Target: a strain normal to the plane of 0.569 % ± 0.100 % for Zr3Ta3Ga4 (Amm2). Setting varied: biaxial strain in the (001) plane. Method: PET-OMat-S in UPET. Runs are available only at -1.6, -0.8, +0.8 and +1.6 %.

We begin at +1.6 % and obtain -1.056 %. The result so far is too low. Since a crystal that is stretched in a plane usually gets thinner across it, the next run uses +0.8 %, which gives -0.513 %. A straight line through the last two runs reaches the target at about -0.79 %. The nearest available setting, -0.8 %, gives 0.504 %. This is within the tolerance, and the search ends.

The runs described above are summarized below in chronological order.

\begin{tabular}{lr}
\hline
strain (\%) & normal strain (\%) \\
\hline
1.6 & -1.056 \\
0.8 & -0.513 \\
-0.8 & 0.504 \\
\hline
\end{tabular}